Runs with rev-vdW-DF2 in VASP are used to find the biaxial strain in the (001) plane that brings the strain normal to the plane of FeCl2 (C2/m) to -0.9 %, within 0.2 %. The choice is limited to -3, -1.5, +1.5 and +3 %, since runs are possible only there.

Starting at +3 %, the value is -2.1 %. So far the result is too low, and a crystal that is stretched in a plane usually gets thinner across it. The search therefore continues with +1.5 %, giving -1.0 %. This meets the target of -0.9 % within the tolerance after two runs.